For MgZn2O3 (I-4m2), we look for the biaxial strain in the (100) plane that brings the density to 4.654 g/cm³, within 0.008 g/cm³. Each setting is calculated with PET-MAD-S 1.6, using UPET. Possible runs are restricted to the settings -1, 0, +1 and +2 %.

The first run, at 0 %, gives 4.761 g/cm³. Current value: too high. Because stretching a crystal usually lowers its density, the search moves toward +1 %. Result: 4.709 g/cm³. From the last two results, a straight line meets the target at roughly +2.1 %. The run at +2 %, the closest available, gives 4.654 g/cm³. This is within the tolerance, so the search stops here.